At which strain along [001] under uniaxial stress does the maximum zone-centre phonon frequency without LO shift of ScN (rock salt) come to 288.88 cm⁻¹, within 0.50 cm⁻¹? The question is addressed by calculations with optB88-vdW, carried out in CP2K. Because the runs were restricted to 0, +0.5, +1 and +1.5 %, intermediate settings are not considered here.

The search begins at 0 %, where the result is 282.62 cm⁻¹. Because the opening run at the extreme end of the range already produced a value below the target, the search could move in one direction only. At +1 % the result was 288.90 cm⁻¹.

In total two runs were needed, as this result falls within the tolerance. An interpolation between the calculated points places exactly 288.88 cm⁻¹ at about +0.997 %.